Mean nearest-neighbour distance of Si5Sn3 (C2/c) as a function of strain along [100] under uniaxial stress

Si5Sn3 (C2/c): the strain along [100] under uniaxial stress that gives a mean nearest-neighbour distance of 2.448 Å within 0.001 Å is sought. Each run uses GFN1-xTB in tblite 0.8.0. Runs are possible only at -3.6, -2.4, -1.2 and 0 %.

The first calculation, at 0 %, returns 2.452 Å. As stretching a crystal usually moves its atoms apart, a value that is too high calls for a step toward −2.4 %. That run gives 2.443 Å. A straight line through the last two runs reaches the target near −1.1 %. Nearest available setting −1.2 % gives 2.448 Å. This result is close enough to 2.448 Å, and the search ends.